The Young's modulus across crystals that contain aluminium and how to locate a target value

Among 13 crystals that contain aluminium, we look for a Young's modulus of 94 GPa, within 7 GPa. The Young's modulus of each candidate is calculated in turn, with SevenNet-l3i5 in SevenNet 0.13.0. The following table gives the formation energy for each candidate, as obtained in earlier calculations.

| candidate | structure | formation energy (eV/atom) |
|---|---|---|
| YAlO3 | R32 | -3.08 |
| AlIn2Cu3O6 | P-3m1 | -1.37 |
| Al3In2CuO8 | Cm | -2.13 |
| Sc4AlGaN6 | C2/m | -1.48 |
| AlInAu | half-Heusler | -0.27 |
| Al3GaTe3Se | Immm | -0.24 |
| La3Al2GaO9 | P-3m1 | -3.08 |
| Ti3AlN2 | P6_3/mmc | -1.43 |
| Al2Pt9Ge | P-3m1 | -0.56 |
| AlGaInP3 | P3m1 | -0.41 |
| Al5AsP4 | R3m | -0.61 |
| MgAl2O4 | spinel | -2.98 |
| LaScAlBiO6 | R3 | -2.62 |

The search is guided by a trend seen in earlier results for crystals that contain aluminium, where a higher formation energy mostly goes with a lower Young's modulus. The search starts at Al3In2CuO8, and the Young's modulus we obtain is 139 GPa. Since we are above the target, we move to a higher formation energy. The candidate is Ti3AlN2 (-1.43 eV/atom), and it gives 251 GPa. The result for Ti3AlN2 moved away from the target, against the rule of thumb. So formation energy is not all that counts, and we carry on with the search. To bring the result down, we pick a crystal with a higher formation energy, namely Al3GaTe3Se at -0.24 eV/atom. The calculation gives 73 GPa. From the last two results, a straight line suggests a formation energy of roughly -0.38 eV/atom. Among the candidates still open, AlGaInP3 is closest with -0.41 eV/atom. It gives 91 GPa. The calculation for AlGaInP3 gives 91 GPa, which meets the target. In all, the search took four runs.